**Setting pressure for a target lattice parameter a in Ta3WC4 (R-3m)**

This entry seeks the pressure at which Ta3WC4 (R-3m) has a lattice parameter a of 3.073 Å. A deviation of 0.003 Å is accepted. The runs use PBEsol in Quantum ESPRESSO 7.5. Only the settings 0, 5, 10 and 20 GPa are available for runs.

At 0 GPa the result is 3.123 Å. It is known that pressure usually shortens the lattice parameters. The value reached so far is too high. The next run therefore uses 10 GPa. Its result is 3.096 Å. Drawing a straight line through the last two results gives about 18.5 GPa. The closest setting available is 20 GPa. It yields 3.071 Å. The tolerance is met. The search is complete after three runs.